The task is to find the biaxial strain in the (100) plane at which the mean nearest-neighbour distance of Sr2HfTiO6 (P4/mmm) reaches 2.158 Å, within 0.001 Å. Each run is a CHGNet 0.3.0 calculation in the chgnet package. The workflow accepts -1.5, -1, -0.5 and 0 % as settings and no others.

The first run, at 0 %, gives 2.164 Å. It is known that stretching a crystal usually moves its atoms apart. As the value so far is too high, -0.5 % is the appropriate next setting. It yields 2.158 Å. With this result inside the tolerance, the workflow finishes after two runs.